This memo tracks a search over 10 crystals of space group Immm. Target volume per atom: 8.91 Å³, within 0.40 Å³. Runs use PBE in VASP 6.6.1, one crystal at a time.

The mean atomic mass of each candidate is already known:

```
candidate   mean atomic mass (u)
Dy6GaNi2                   129.1
Y3In4Ni4                    87.3
Co3Cu2                      60.8
HfVB4                       45.4
ZrCr6Ga6                    63.2
Hf2GeO6                     58.4
NbAl2C3                     30.5
TiTa2C3                     74.3
Y3Ni4Ge4                    72.0
In6Ni4CuAu                  98.7
```

Guide for the choice: among crystals of space group Immm, a higher mean atomic mass has mostly come with a larger volume per atom in earlier results.

1. Start: Co3Cu2, with a volume per atom of 11.33 Å³.
2. Too high. Next is a crystal with a lower mean atomic mass: HfVB4, at 45.4 u. It gives 9.00 Å³.

This crystal fits the target 8.91 Å³. The search ends here, after two runs.